At what share of Te replaced by S does the mean nearest-neighbour distance of InSiTe3 (single layer) come to 2.2732 Å, within 0.0100 Å? Calculations with HSE06 in VASP 6.6.1 answer this. The available settings are limited to 0, 16.7, 66.7, 83.3 and 100 %.

The first run, at 100 %, gives 2.2387 Å. The first run already used a setting at one end of the range, and its result came out too low. That leaves only the settings on one side, so the next run uses 83.3 %, which gives 2.2716 Å. This lies within the tolerance around the target of 2.2732 Å, and the search stops after two runs.